Tuning the band gap of HfGeO4 (P-42_1m) by biaxial strain in the (001) plane

This search determines the biaxial strain in the (001) plane that brings the band gap of HfGeO4 (P-42_1m) to 2.598 eV, within 0.020 eV. Calculations use revTPSS and are performed in VASP. Runs are available only at the following settings: -1.2, 0, +1.2 and +2.4 %.

First run: setting +2.4 %, result 2.236 eV.

The first run used a setting at one end of the available range and gave a value below the target. Only settings on one side remain. The next run uses +1.2 % and gives 2.354 eV.

A straight line through the last two runs reaches the target at about -1.3 %. The nearest available setting is -1.2 %, which gives 2.597 eV.

This meets the target within the tolerance, which concludes the search.